Using UPET with PET-MAD-S 1.6, we search for the share of Ga replaced by In giving Ga2SbAs (P3m1) a density of 5.40 g/cm³, within 0.01 g/cm³. The available settings are 0, 25, 50, 75 and 100 %, and runs are limited to these.

Starting at 100 %, the calculation yields 5.61 g/cm³. Because the first run already sat at one end of the range and came out too high, the search can only move to one side. With 75 %, the result is 5.57 g/cm³. Going further in the same direction, 25 % returns 5.46 g/cm³. Still short of the target, though in the right direction, we continue to 0 % and get 5.40 g/cm³. The target of 5.40 g/cm³ is thus met within the tolerance after four runs.

The runs described above are listed below in the order they were made.

| share replaced (%) | density (g/cm³) |
|---|---|
| 100 | 5.61 |
| 75 | 5.57 |
| 25 | 5.46 |
| 0 | 5.40 |